**Crystals of space group Pm that contain nitrogen with a specified band gap**

Problem: which of 10 crystals of space group Pm that contain nitrogen has a band gap of 0.64 eV within 0.09 eV? The band gap is calculated one candidate at a time with LDA in CP2K. For each candidate, the volume per atom is available from earlier calculations. The values are these:

```
candidate   volume per atom (Å³)
Si3GeC2N8                    9.0
In6As4PN                    24.7
Ge5SnN8                     12.5
Sc2GaAsN4                   12.8
B2AsN                        9.8
Ga6As4PN                    19.6
Al6As4PN                    19.4
SiGe4SnN8                   12.2
MgScGaSnN4                  13.0
Y2GaAsN4                    14.7
```

The choice is guided by earlier results for crystals of space group Pm that contain nitrogen, in which a larger volume per atom was mostly accompanied by a smaller band gap.

Calculation begins with SiGe4SnN8, which gives 2.52 eV.

The value is above the target, which calls for a larger volume per atom. Ga6As4PN, at 19.6 Å³, gives 0.00 eV.

A straight line through the last two results puts the target at a volume per atom of about 17.7 Å³. Of the crystals left, Al6As4PN comes nearest, with 19.4 Å³, and gives 0.00 eV.

The value is below the target, which calls for a smaller volume per atom. Y2GaAsN4, at 14.7 Å³, gives 0.68 eV.

This crystal is the one sought, and the search ends after four runs.